For Mg2ZnO3 (Pmmm), we search for the pressure at which the minimum direct gap equals 4.64 eV within 0.01 eV. All runs use mBJ in VASP 6.6.1. The structures come from a prior relaxation with PBEsol. The set of possible settings consists of 0, 1.5, 3, 4.5 and 6 GPa and nothing in between.

The first run, at 0 GPa, gives 4.55 eV. The first run uses the extreme setting and gives a value that is too low. Only settings on one side remain, so the search moves to 3 GPa, which gives 4.65 eV. That is close enough to the target 4.64 eV, and the search ends. It takes two runs in total. An interpolation between the runs gives about 2.70 GPa for exactly 4.64 eV.